For ZrTaCN (R3m), the biaxial strain in the (0001) plane is varied until the mean nearest-neighbour distance comes within 0.0020 Å of 2.2400 Å, with each setting calculated in VASP at the PBE level. Runs are possible at the following settings only: 0, +1.5, +3 and +4.5 %.

The initial setting is +3 %, for which the calculation gives 2.2737 Å.

The next setting is +1.5 %, since the value so far is too high and stretching a crystal usually moves its atoms apart. The run with +1.5 % returns 2.2569 Å.

The last two runs are joined by a straight line, which meets the target at roughly 0.0 %. A run at 0 %, the nearest available setting, yields 2.2410 Å.

The search therefore ends, the target of 2.2400 Å having been reached within the tolerance after three runs.

For reference, all runs are tabulated below in order of execution.

```json
[
  {"strain (%)": 3, "mean nearest-neighbour distance (Å)": 2.2737},
  {"strain (%)": 1.5, "mean nearest-neighbour distance (Å)": 2.2569},
  {"strain (%)": 0, "mean nearest-neighbour distance (Å)": 2.2410}
]
```